The workflow varies the pressure for NiSi (Pnma). It stops when the calculated volume per atom is within 0.020 Å³ of 11.896 Å³. All runs use SevenNet-l3i5 in SevenNet. Calculations are restricted to the settings 0, 1.5, 3, 4.5 and 6 GPa.

Run one uses 0 GPa. It yields 12.191 Å³. The current value is too high. It is known that pressure lowers the volume per atom. The search therefore moves to 3 GPa, which gives 11.997 Å³. Fitting a straight line to the last two runs gives an estimate of 4.6 GPa. The run is made at 4.5 GPa, the nearest available setting. The result is 11.909 Å³. This value lies within the tolerance. The search is complete after three runs.